Finding the biaxial strain in the (0001) plane that gives HfTiNi2O6 (R3) its target density

The question for HfTiNi2O6 (R3) is at which biaxial strain in the (0001) plane its density reaches 7.02 g/cm³, within 0.01 g/cm³. We are answering it with r2SCAN calculations in VASP 6.6.1. For now, the set of settings we can run is limited to -1.6, -0.8, 0, +0.8 and +1.6 %.

First up is the run at +0.8 %, which gives 6.84 g/cm³.

So far the result is too low. Since stretching a crystal usually lowers its density, we moved to 0 % next, and that gave 6.90 g/cm³.

Following a straight line through the last two runs, the target should be near -1.60 %. At -1.6 %, the nearest setting available, we get 7.02 g/cm³.

This meets the target of 7.02 g/cm³ within the tolerance, and the search is finished.